At what biaxial strain in the (001) plane does the volume per atom of KLaZr2O6 (Pmma) come to 14.29 Å³, within 0.02 Å³? To find out, we ran CHGNet 0.3.0 calculations in the chgnet package at several settings. Only the settings -1.5, -0.75, 0, +0.75 and +1.5 % are available for runs, so the search is limited to these.

A first run at 0 % comes out at 14.42 Å³. Our current value is too high. Physics points the way here: stretching a crystal usually gives it more volume. Following that, we moved to −0.75 % and obtained 14.30 Å³. With that, the result sits within the tolerance of the target, and the search closes after two runs.